## A target density among crystals that contain gallium

The task is to find, among 10 crystals that contain gallium, a crystal with a density of 6.6 g/cm³, to within 0.1 g/cm³. Each candidate is calculated separately with PET-MAD-S 1.6 in UPET. The mean atomic mass of every candidate is already known and is listed below.

<table>
<tr><th>candidate</th><th>mean atomic mass (u)</th></tr>
<tr><td>YAlGaN3 (Cc)</td><td>37.94</td></tr>
<tr><td>Ga2GeTe4 (R-3m)</td><td>103.21</td></tr>
<tr><td>Ga4In3As7 (R3m)</td><td>81.99</td></tr>
<tr><td>GaInTe2 (P4/mmm)</td><td>109.94</td></tr>
<tr><td>AlGa2N3 (Immm)</td><td>34.74</td></tr>
<tr><td>BaNaGa3P4 (P-43m)</td><td>54.82</td></tr>
<tr><td>BaNaGaF6 (P312)</td><td>38.23</td></tr>
<tr><td>NaLi3Ga4S8 (P-4)</td><td>36.20</td></tr>
<tr><td>Ga3In2As4P (R3m)</td><td>76.95</td></tr>
<tr><td>GaPb (CsCl type)</td><td>138.46</td></tr>
</table>

The search is guided by earlier results for crystals that contain gallium: where the mean atomic mass is higher, the density is mostly higher too.

For Ga2GeTe4, the first candidate, the calculation gives 6.4 g/cm³.

The result falls short of the target. We pick a crystal with a higher mean atomic mass, GaInTe2 at 109.94 u, and obtain 6.6 g/cm³.

The search ends with this crystal, which meets the target after two runs.